Which of 12 sheets that contain tin reaches an effective electron mass of 0.904 mₑ? A deviation of up to 0.030 mₑ is accepted. The candidates are calculated one after the other, using rev-vdW-DF2 in VASP. The following table gives the minimum direct gap of the candidates. These values come from earlier calculations.

| candidate | form | minimum direct gap (eV) |
|---|---|---|
| ZrSnF6 | 2 layers | 4.13 |
| GeSnS3 | single layer | 1.87 |
| Sn2BiSb3Te8 | 2 layers | 0.38 |
| MgSnP2S6 | single layer | 2.40 |
| GeSnSb4Te8 | 2 layers | 0.36 |
| Ge5Sn3Se5S3 | 2 layers | 0.76 |
| SnS2 | single layer | 1.74 |
| ZnSnSeS | 3 layers | 1.17 |
| ZnSnTe2 | 2 layers | 0.72 |
| SnPbTe2 | single layer | 0.92 |
| Sn2SeS | 3 layers | 0.98 |
| HfSn2SeS5 | 2 layers | 1.08 |

Earlier results cover sheets that contain tin. Within this group, the effective electron mass is mostly larger when the minimum direct gap is larger. This trend guides the next choice. First, GeSnSb4Te8 is tried. Its effective electron mass is 0.099 mₑ. The value lies below the target. So the next candidate should have a larger minimum direct gap. MgSnP2S6 is chosen, at 2.40 eV. Its result is 0.710 mₑ. Since the value is too low, ZrSnF6 follows. Its minimum direct gap of 4.13 eV is larger. The calculation gives 0.916 mₑ. The tolerance is met. This crystal is the result of the search.